## Looking among crystals that contain palladium for a set maximum zone-centre phonon frequency without LO shift

Which of 12 crystals that contain palladium has a maximum zone-centre phonon frequency without LO shift of 176.69 cm⁻¹, to within 8.00 cm⁻¹? The maximum zone-centre phonon frequency without LO shift is calculated with MACE-MPA-0 in MACE, one candidate at a time.

The table lists the bulk modulus for each candidate, taken from earlier calculations.

| candidate | structure | bulk modulus (GPa) |
|---|---|---|
| ZrPdSi | P-62m | 152.1 |
| Ni6Pd2Si7Ge | Pm | 154.1 |
| AuPd2SnSb | P3m1 | 97.4 |
| Ta3CoPd2Ge3 | Amm2 | 189.6 |
| FeCoPd | P3m1 | 155.0 |
| Cu3Pd3Sn2 | Pmm2 | 117.6 |
| CoNi2PdSi8 | Cm | 159.0 |
| LuZnAlPd | F-43m | 103.4 |
| AuPd2Sn | P-6m2 | 83.0 |
| ZnNi2PdSb4 | P2/m | 90.5 |
| FePdB2 | I-4m2 | 220.8 |
| CuPdSn2 | P3m1 | 81.3 |

Among crystals that contain palladium, a higher bulk modulus has mostly gone with a higher maximum zone-centre phonon frequency without LO shift in earlier results. The search uses this as a guide, within crystals that contain palladium.

For FePdB2, the first candidate, the maximum zone-centre phonon frequency without LO shift is 579.83 cm⁻¹.

Since the value is too high, AuPd2Sn is chosen for its lower bulk modulus of 83.0 GPa. Its result is 179.17 cm⁻¹.

That result meets the target of 176.69 cm⁻¹, and the search stops after two runs.